Tuning the minimum direct gap of Hf2SiGeO8 (I-4) by biaxial strain in the (001) plane

This section searches for the biaxial strain in the (001) plane that brings the minimum direct gap of Hf2SiGeO8 (I-4) to 4.50 eV, within 0.02 eV. All runs use PBEsol in VASP 6.6.1. For this question, the available settings are -0.8, 0, +0.8 and +1.6 %, and we cannot compute any values in between.

The first run, at 0 %, gives 4.65 eV. Because the result is too high and one run gives no direction, we add a run at +0.8 %, which yields 4.51 eV. Since the value is within the tolerance, the search ends.